## Selecting from crystals that contain oxygen by minimum direct gap

Among 10 crystals that contain oxygen, we seek one with a minimum direct gap of 2.305 eV (within 0.050 eV). Candidates are calculated singly, with LDA in VASP 6.6.1, until one meets this. The table below lists the formation energy of each candidate, taken from earlier calculations.

| candidate | formation energy (eV/atom) |
|---|---|
| HfSi2SnO8 (Pmmm) | −2.9325 |
| KLiTa2O6 (Pmm2) | −3.0205 |
| Li2MoSnO6 (R-3) | −2.2804 |
| ScTaO4 (I-4m2) | −3.5587 |
| V2CdHgO7 (C2) | −2.0543 |
| HfSiO4 (I4_1md) | −3.3890 |
| MgZn4CdO6 (R3) | −1.8377 |
| Lu2YGaO6 (P-6m2) | −3.4247 |
| BaZrAl2O6 (R32) | −3.3189 |
| Lu2Si3O9 (P6_3/mcm) | −3.4289 |

The choice is guided by earlier results for crystals that contain oxygen, in which those with a higher formation energy mostly have a smaller minimum direct gap. We start with Lu2Si3O9. Its minimum direct gap is 4.545 eV. Since the value exceeds the target, the next candidate should have a higher formation energy. This is V2CdHgO7, at −2.0543 eV/atom, which yields 2.180 eV. Assuming a straight line through the last two results gives an estimated formation energy of −2.1270 eV/atom. Of the candidates still open, Li2MoSnO6, with −2.2804 eV/atom, is closest. It gives 2.767 eV. At this point the search stops. To fit, a crystal would need a formation energy somewhere between −2.2804 eV/atom and −2.0543 eV/atom, as the rule behind the search and the values obtained so far suggest. None of the untried candidates has a formation energy in that interval. The nearest value was 2.180 eV, for V2CdHgO7.